### Crystals of space group C2/m screened for a given formation energy

Calculations with r2SCAN in the unnamed plane-wave code were run one candidate at a time to find which of 12 crystals of space group C2/m had a formation energy of -1.187 eV/atom, within 0.060 eV/atom. We started from the mean nearest-neighbour distance of the candidates, which earlier calculations had already provided, as given below.

```
candidate   mean nearest-neighbour distance (Å)
ZnCd3O4                                   2.241
GeSn5Se6                                  2.914
YSc2In2N5                                 2.271
MgZn4O5                                   2.116
Hf2V2WMo                                  2.752
Zn6Te5Se                                  2.743
HfW2Si6                                   2.617
Cd2As2O7                                  1.781
HfSnO4                                    2.047
AlNi2Cu3O6                                1.843
Zr2CN                                     2.308
BaMg2Hg3O6                                2.060
```

Among crystals of space group C2/m, earlier results indicated that the formation energy was mostly higher where the mean nearest-neighbour distance was larger. The search was guided by this.

The calculation for the first candidate, AlNi2Cu3O6, gave -1.389 eV/atom. The result was below the target, and we moved to a larger mean nearest-neighbour distance with BaMg2Hg3O6 (2.060 Å), which gave -1.659 eV/atom. BaMg2Hg3O6 did not follow the rule of thumb, and its result ended further from the target. The mean nearest-neighbour distance therefore did not fully decide the outcome, and we carried on. With the result too low, we chose YSc2In2N5, whose mean nearest-neighbour distance of 2.271 Å was larger. Its calculation gave -1.208 eV/atom. That result matched -1.187 eV/atom within the tolerance, so the search stopped after three runs.